**Screening of films that contain tungsten by surface energy**

A crystal with a surface energy of 0.54 J/m², to within 0.10 J/m², is to be found among 14 films that contain tungsten. Each candidate is calculated in turn with PBEsol in Quantum ESPRESSO 7.5.

Earlier calculations provide the mean nearest-neighbour distance of every candidate. The values are shown below.

| candidate | crystal structure | film | mean nearest-neighbour distance (Å) |
|---|---|---|---|
| WSiC2(11-20) | P3m1 | 4.6 Å | 1.8642 |
| WMo(010) | Cmmm | 6.7 Å | 2.6609 |
| Ta2W2CN3(100) | Imm2 | 4.4 Å | 2.0676 |
| W2Mo(010) | Fmmm | 11.1 Å | 2.6666 |
| NbW(100) | Cmmm | 11.2 Å | 2.6987 |
| RuWO5(010) | Amm2 | 3.9 Å | 1.8572 |
| Cs2WCl6(110) | Fm-3m | 10.7 Å | 2.6177 |
| NiW(110) | P4/mmm | 11.3 Å | 2.5519 |
| WMoN(11-20) | R3m | 4.3 Å | 1.9816 |
| Nb2RuWN3(100) | Imm2 | 8.4 Å | 2.0646 |
| Nb2W3(010) | Fmmm | 6.8 Å | 2.7223 |
| TaW2(001) | Fmmm | 6.7 Å | 2.7406 |
| Ta2W(010) | Fmmm | 11.5 Å | 2.7390 |
| WMoSi2Ge2(100) | C2/m | 16.0 Å | 2.6007 |

Earlier results for films that contain tungsten show that those with a larger mean nearest-neighbour distance mostly have a higher surface energy. This was used to guide the choice of candidates.

The search begins with Nb2W3(010), which gives 3.23 J/m². A crystal with a smaller mean nearest-neighbour distance is required, as the last value is too high. WSiC2(11-20), whose mean nearest-neighbour distance is 1.8642 Å, yields 2.25 J/m². With the result too high, RuWO5(010) is taken next, as its mean nearest-neighbour distance of 1.8572 Å is smaller. It gives 0.60 J/m². The target of 0.54 J/m² is matched within the tolerance by this crystal, and the search was closed after three runs.